### A search of crystals of three elements for a given phonon-limited resistivity at 300 K

The question in this section is which of 10 crystals of three elements has a phonon-limited resistivity at 300 K of 12.07 μΩ cm, to within 2.00 μΩ cm. The phonon-limited resistivity at 300 K was calculated one candidate at a time with PBEsol in the unnamed code. For each of the candidates, the Drude plasma energy is known from previous calculations. These values are given below.

```
candidate,Drude plasma energy (eV)
Ti2AlCu (P4mm),3.521
NiPtGe (P4/nmm),3.471
NbWMo2 (Heusler),7.703
Ti2VC3 (Immm),4.615
SrAlSi (P-6m2),4.038
InAg2Au (P-6m2),7.112
TiAl2Ru3 (P4/mmm),6.082
In4NiPd (P4/mmm),7.310
ZrInNi4 (F-43m),3.015
NiPdSi4 (P4/mmm),5.511
```

The choice of candidates was guided by earlier results for crystals of three elements, in which a higher Drude plasma energy is mostly accompanied by a lower phonon-limited resistivity at 300 K.

First, In4NiPd was calculated, and the result is 5.93 μΩ cm. The result falls short of the target, so InAg2Au was chosen for its lower Drude plasma energy (7.112 eV). It gives 6.70 μΩ cm. Since the result is too low, I moved to TiAl2Ru3, whose Drude plasma energy is lower at 6.082 eV, and this gives 11.31 μΩ cm. Since this is within the tolerance, the search ended here with the crystal that was being looked for, having needed three runs.